Search over biaxial strain in the (100) plane for a target in-plane stress of In2SiGeO7 (Cm)

For In2SiGeO7 (Cm), the biaxial strain in the (100) plane is varied until the in-plane stress comes to −1.538 GPa within 0.300 GPa. Method: SevenNet-0, program: SevenNet. Calculations can be carried out at -1.6, -0.8, +0.8 and +1.6 % and at no other settings.

Run 1, at +0.8 %: 1.458 GPa. The value so far is too high. Since more stretching needs more tensile stress, the next setting was taken on the side this indicates: −0.8 %, which gave −1.509 GPa. This is within the tolerance, and the search ends.